Search over biaxial strain in the (111) plane for Ge (diamond), target volume per atom 23.00 Å³ within 0.06 Å³, using Tersoff in LAMMPS. Settings other than 0, +1, +2 and +3 % cannot be run.

Start at 0 %, giving 22.63 Å³. So far the value is too low. It is known that stretching a crystal usually gives it more volume, so the next run uses +1 % and gives 23.00 Å³. This is within tolerance, and the search ends after two runs.